# Finding the strain along [010] under uniaxial stress at which Ni7PtSi8 (Cm) reaches a target transverse strain

At which strain along [010] under uniaxial stress does the transverse strain of Ni7PtSi8 (Cm) reach −0.921 %, within 0.100 %? Calculations with MACE-MPA-0 in MACE are used to find it. No settings other than -3, -1.5, +1.5 and +3 % can be run.

Starting at −3 % gives 1.192 %. The result so far is too high, and a crystal that is stretched in one direction usually shrinks across it. This points to +1.5 %. Result: −0.588 %. A linear estimate from the last two runs puts the target near +2.3 %. The next run is at +3 %, the closest setting available, and gives −1.176 %. The target, −0.921 %, lies between the results for +1.5 % and +3 %, which are adjacent settings. Both miss the tolerance. Closest: +3 % (−1.176 %). A straight line between the two points gives about +2.3 %.